I now ask what share of Zn replaced by Cd brings the formation energy of Zn5TeS4 (I-4m2) to −0.6238 eV/atom, allowing a tolerance of 0.0070 eV/atom. To find out, I carried out a series of PBEsol calculations in VASP 6.6.1. Calculations are available only at the following settings: 0, 40, 60, 80 and 100 %.

A first calculation at 60 % yields −0.5960 eV/atom.

Being above the target, this result calls for a second run to establish the direction. At 40 % I obtain −0.6240 eV/atom.

This meets the target of −0.6238 eV/atom within the tolerance, which concludes the search.